Which of 12 crystals that contain platinum has a volume per atom of 12.899 Å³, within 0.100 Å³? We calculated the volume per atom for one candidate at a time with MEAM in LAMMPS 22 Jul 2025.

The candidates with their known mean atomic mass:

```json
[
  {"candidate": "Ni6Pt", "structure": "C2/m", "mean atomic mass (u)": 78},
  {"candidate": "AlPt", "structure": "CsCl type", "mean atomic mass (u)": 111},
  {"candidate": "Cu2Pt", "structure": "C2/m", "mean atomic mass (u)": 107},
  {"candidate": "Cu6Pt", "structure": "C2/m", "mean atomic mass (u)": 82},
  {"candidate": "CoPt3", "structure": "Cu3Au type", "mean atomic mass (u)": 161},
  {"candidate": "Pt2Mo", "structure": "Immm", "mean atomic mass (u)": 162},
  {"candidate": "FePt", "structure": "CsCl type", "mean atomic mass (u)": 125},
  {"candidate": "Al2Pt", "structure": "antifluorite", "mean atomic mass (u)": 83},
  {"candidate": "CuPt", "structure": "C2/m", "mean atomic mass (u)": 129},
  {"candidate": "Cu3Pt2", "structure": "R-3m", "mean atomic mass (u)": 116},
  {"candidate": "Cu5Pt", "structure": "P-3m1", "mean atomic mass (u)": 85},
  {"candidate": "Cu2Pt", "structure": "P2_1/m", "mean atomic mass (u)": 107}
]
```

The choice is guided by earlier results for crystals that contain platinum: in these, a higher mean atomic mass usually comes with a larger volume per atom. The first candidate is Pt2Mo, with a volume per atom of 14.880 Å³. The value is too high, so the next candidate, FePt, has a lower mean atomic mass (125 u). It yields 12.961 Å³. So this is the one, and the search is complete after two runs.